For Ru3Mo (P-6m2), the Fermi velocity should reach 4.558 ×10⁵ m/s, give or take 0.005 ×10⁵ m/s. The setting varied is the strain along [11-20] under uniaxial stress, and each run uses PBE in GPAW. Runs are available only at the following settings: -1.5, 0, +1.5 and +3 %.

At -1.5 %, the starting point, the result is 4.663 ×10⁵ m/s. Since the first value, taken at one end of the available settings, was too high, the remaining candidates all lie on a single side. Next comes 0 %, and it gives 4.646 ×10⁵ m/s. The last step went the right way but not far enough, so the next run goes further, to +1.5 %. It gives 4.604 ×10⁵ m/s. From a straight line through the two latest results, the target should be reached at roughly +3.1 %. At +3 %, the nearest setting available, the result is 4.558 ×10⁵ m/s. That is within the tolerance of the target, so the search ends after four runs in total.